The task is to locate the strain along [001] under uniaxial stress for which the uniaxial stress of SrCaZr2O6 (I-42m) equals 3.26 GPa, with a tolerance of 0.60 GPa. All runs use SevenNet-l3i5 in SevenNet. Runs can be carried out at -2, -1, +1 and +2 %, and at no other settings.

A first calculation is made at +2 % and gives 5.58 GPa. Given that more stretching needs more tensile stress, and that the present value is too high, the setting +1 % follows. Its result is 2.93 GPa.

This lies within the tolerance, and the search ends. By interpolation between the runs, the value of exactly 3.26 GPa corresponds to about +1.12 %.